## Controlling the band gap of K4ZnP2 (C222_1) through the biaxial strain in the (001) plane

We searched for the biaxial strain in the (001) plane that brought the band gap of K4ZnP2 (C222_1) to 1.10 eV, within 0.01 eV, using PBEsol calculations performed with GPAW 26.7.0. The grid of settings comprised 0, +1.5, +3 and +4.5 % only.

The initial setting was 0 %, giving 1.19 eV. The starting run was made at the end of the available range, and its value was too high. Only settings on one side were left, and +3 % was tried next. It gave 1.07 eV. With the target between the values obtained at 0 % and +3 %, a run at the intermediate setting +1.5 % was performed, yielding 1.10 eV. This lay close enough to the target of 1.10 eV, and the search stopped after three runs.

In the order of execution, the runs described in this section were as follows.

| strain (%) | band gap (eV) |
|---|---|
| 0 | 1.19 |
| 3 | 1.07 |
| 1.5 | 1.10 |